Which of 10 crystals of space group Pmn2_1 has a band gap of 2.07 eV, within 0.20 eV? The band gap is calculated for one candidate at a time, with LDA in GPAW. Relaxation of the crystal structures had been carried out with PBEsol in advance.

Below, the mean atomic mass, already known for every candidate, is listed.

| candidate | mean atomic mass (u) |
|---|---|
| PtIrSi2 | 111 |
| Li3PO4 | 14 |
| CdSO4 | 35 |
| Li3BiO4 | 37 |
| SnGeSiC | 58 |
| GaNi2Sb | 77 |
| TiSiSnC | 52 |
| Li3SbO4 | 26 |
| AgAsF4 | 43 |
| Li3AsO4 | 20 |

Among crystals of space group Pmn2_1, a higher mean atomic mass has mostly been found together with a smaller band gap in earlier results, and the selection was guided accordingly.

The calculation for the first candidate, CdSO4, yields 3.15 eV.

The last value lies above the target. Moving to a higher mean atomic mass, TiSiSnC (52 u) is calculated, and 0.00 eV is obtained.

A straight line through the last two results puts the target at a mean atomic mass of about 41 u. Of the remaining candidates, AgAsF4 comes closest with 43 u, and it gives 2.05 eV.

The target of 2.07 eV is matched within the tolerance by this crystal, and the search was closed after three runs.